### HgCdSe2 (Cm): biaxial strain in the (001) plane for a specified mean nearest-neighbour distance

At which biaxial strain in the (001) plane does HgCdSe2 (Cm) have a mean nearest-neighbour distance of 2.665 Å, within 0.001 Å? This is determined with r2SCAN calculations in the unnamed plane-wave code. Runs are possible only at -1.5, -0.75, 0, +0.75 and +1.5 %.

At -1.5 %, the result is 2.651 Å. The value is too low. Since stretching a crystal usually moves its atoms apart, the next run uses 0 %, which gives 2.661 Å. A straight line through the last two runs reaches the target near +0.60 %. The nearest available setting, +0.75 %, gives 2.665 Å. The result lies within the tolerance, and no further runs are needed.